For MgAl2O4 (R3m), the task is to find the biaxial strain in the (0001) plane at which the band gap equals 6.31 eV to within 0.01 eV. The runs below are HSE06@PBE calculations done in GPAW 26.7.0. The structures used here come from an earlier relaxation with PBE, not with the method of the present calculations. You may choose only among -1.5, -1, -0.5 and 0 %, since no other settings can be run.

The search begins with a run at 0 %, which gives 6.23 eV. The first run used a setting at one end of the range, and its value came out too low. Only settings on one side remain, so the next run uses -1 %. It gives 6.29 eV. From the last two runs, a linear estimate gives about -1.33 %. The run at -1.5 %, the nearest setting available, yields 6.32 eV. This meets the tolerance, and the search finishes.